Which of 13 crystals of space group P-3m1 has a transverse speed of sound of 4.09 km/s, within 0.10 km/s? The candidates were calculated one at a time with HSE06 in the unnamed code to answer this.

For each candidate, the volume per atom is already known from previous calculations and is shown below.

\begin{tabular}{lr}
\hline
candidate & volume per atom (Å³) \\
\hline
WMo3N4 & 9.808 \\
Y3Mg2Sn & 26.575 \\
ZrTaC2 & 11.882 \\
TiAlWC & 13.317 \\
ZrNbC2 & 11.906 \\
CrMoP2 & 13.004 \\
ZrTiC2 & 11.453 \\
Sc3CoCu2 & 16.486 \\
Y3Mg2Al & 25.936 \\
TiMo3N4 & 9.680 \\
AlGa2Co2 & 13.199 \\
BaSrO2 & 18.612 \\
AlAg & 16.976 \\
\hline
\end{tabular}

Earlier results for crystals of space group P-3m1 show that those with a larger volume per atom mostly have a lower transverse speed of sound, and this guided the choice of candidates.

1. The search begins with TiMo3N4, which gives a transverse speed of sound of 5.23 km/s.
2. The value is too high, which points to a crystal with a larger volume per atom, and TiAlWC, whose volume per atom is 13.317 Å³, yields 4.02 km/s.

This is the crystal that was sought, and the search ends here.